Search for a wanted volume per atom among crystals that contain aluminium

The goal is a volume per atom of 21.38 Å³, within 0.70 Å³, and the candidates are 13 crystals that contain aluminium. Calculations with LDA in GPAW are done for one candidate at a time. The following table gives the mean atomic mass of every candidate. These values are known beforehand.

```
candidate             mean atomic mass (u)
AlIn2As3 (I-4m2)                      80.2
Al3InB2N6 (P3m1)                      25.1
Al5CuSe8 (F-43m)                      59.3
AlGa2Sb3 (P3m1)                       88.6
Al2Re (P6_3/mmc)                      80.1
Al2Co (P-3m1)                         37.6
AlGaIn2Sb4 (Pmm2)                    101.7
Al2PN (R3m)                           24.7
Al4Ni2AgRu (P4/mmm)                   54.3
Al3GaP4 (P-43m)                       34.3
Al2Pt (antifluorite)                  83.0
AlB2P3 (Cmc2_1)                       23.6
AlNi2Cu (P4/mmm)                      52.0
```

Earlier results for crystals that contain aluminium show that those with a higher mean atomic mass mostly have a larger volume per atom. This guides the choice of candidates.

Starting with Al4Ni2AgRu, the calculated volume per atom is 12.76 Å³. The result is below the target. We therefore move to a crystal with a higher mean atomic mass, namely AlGa2Sb3 (88.6 u), which gives 27.86 Å³. A linear estimate from the last two results places the target near a mean atomic mass of 73.9 u. The closest remaining candidate is Al2Re (80.1 u), which gives 15.81 Å³. A linear estimate puts the target at a mean atomic mass of about 84.0 u. Of the remaining crystals, Al2Pt comes closest with 83.0 u, and its calculation gives 16.76 Å³. After four runs, the search ends without a match. The results so far, together with the rule that guided the search, place the wanted crystal at a mean atomic mass between 83.0 u and 88.6 u. None of the remaining candidates falls in that range. The closest result was that of Al2Pt, at 16.76 Å³.